I want the pressure that brings the lattice parameter c of NbVS4 (Cmmm) to 3.2258 Å, within 0.0060 Å, and I find it through PET-OMat-S calculations in UPET. Calculations can be run at 0, 2, 4 and 8 GPa, but not at values in between or beyond these.

At 2 GPa, the first calculation yields 3.2614 Å. The value so far is too high. Since pressure usually shortens the lattice parameters, I moved to 4 GPa, which gave 3.2297 Å. The search is complete after two runs, as the result falls within the tolerance.